**Matching a wanted transverse strain for Li5TaO5 (C2/m) by adjusting the strain along [100] under uniaxial stress**

For Li5TaO5 (C2/m), which strain along [100] under uniaxial stress brings the transverse strain to 0.14 %, within 0.03 %? Each trial is an optB88-vdW calculation in SIESTA 5.4.2. The available settings are -1.6, -0.8, +0.8 and +1.6 %. There are no runs at any other setting.

The first run is at +1.6 % and gives -0.24 %.

Current value: too low. The physics says that a crystal that is stretched in one direction usually shrinks across it, so the next setting is +0.8 %, and it yields -0.12 %.

On a straight line through the last two results, the target sits at about -0.93 %. At -0.8 %, the nearest setting, we get 0.13 %.

That is close enough to 0.14 %, within the tolerance, so the search ends after three runs.